The goal is a mean nearest-neighbour distance of 1.960 Å, within 0.002 Å, for Al2InN3 (Cmc2_1), and the setting we vary is the biaxial strain in the (001) plane. All runs use PBE in VASP. The calculations can only be carried out at -2, -1, 0, +1 and +2 %, so the answer has to come from among these settings.

Starting from 0 %, the result is 1.950 Å. Our current value is too low. Physics points the way here: stretching a crystal usually moves its atoms apart. Following that, we moved to +2 % and obtained 1.969 Å. A straight line through the last two runs reaches the target at about +1.1 %. The nearest available setting is +1 %, and it gives 1.961 Å. With that, the result sits within the tolerance of the target, and the search closes after three runs.